My aim was to find the pressure for which the width of the top valence band of SiC (zinc blende) comes to 4.78 eV with an accuracy of 0.02 eV. I did this with PBE in the unnamed plane-wave code. The settings available to me were -2, -1, 0, 0.9, 2.1, 4.5, 9, 15, 22.5 and 30 GPa, and no others.

I began with a run at 22.5 GPa, which gave 4.98 eV. The first result was too high. To see which direction would bring it down, I also calculated at 30 GPa and got 5.07 eV. I drew a straight line through my last two results, which crosses the target near 5.83 GPa. The nearest setting available was 4.5 GPa, giving 4.70 eV. A linear estimate from the last two runs put the target at about 10.01 GPa. I could not use that value exactly, so I ran 9 GPa instead and obtained 4.78 eV. The result is within the tolerance, which ended the search after four runs.